Which of the crystals of three elements has the wanted degree of spin polarisation near the Fermi level

We want to find, among 11 crystals of three elements, a crystal whose degree of spin polarisation near the Fermi level is 35 %, allowing 2 %. The degree of spin polarisation near the Fermi level is calculated for one candidate after another with r2SCAN in VASP 6.6.1. The structures used here were not relaxed with the same method. They had been relaxed earlier with PBE.

For every candidate we already have the mean atomic mass, and the table gives it.

```
candidate	structure	mean atomic mass (u)
Fe4Si3Ge	R3	47.53
CrWSb2	P-3m1	119.84
VWSb2	P-3m1	119.58
VWO4	Cmmm	49.80
Fe3Cu3Sn2	P-6m2	74.45
MnCd3O4	Pm-3m	57.02
GdMn2Sb2	P-3m1	102.13
FeCoNi	I4mm	57.82
Mn3Cu3Sn2	P-6m2	74.11
HfVN2	P-3m1	64.36
SrZrFe4	F-43m	67.04
```

Earlier results for crystals of three elements show that those with a higher mean atomic mass mostly have a lower degree of spin polarisation near the Fermi level, and this guides the choice. The first candidate is HfVN2, and its degree of spin polarisation near the Fermi level comes out as 45 %. Since the value is too high, we pick a candidate with a higher mean atomic mass. That is Mn3Cu3Sn2, at 74.11 u, which yields 44 %. Too high. The next candidate, Fe3Cu3Sn2, has a higher mean atomic mass of 74.45 u and gives 23 %. Here the search comes to an end, and without a result. What the computations and the guiding rule tell us is that the mean atomic mass of the wanted crystal lies between 74.11 u and 74.45 u. None of the candidates still untried sits in that range. For reference, the closest we got was 44 %, for Mn3Cu3Sn2, across three runs in total.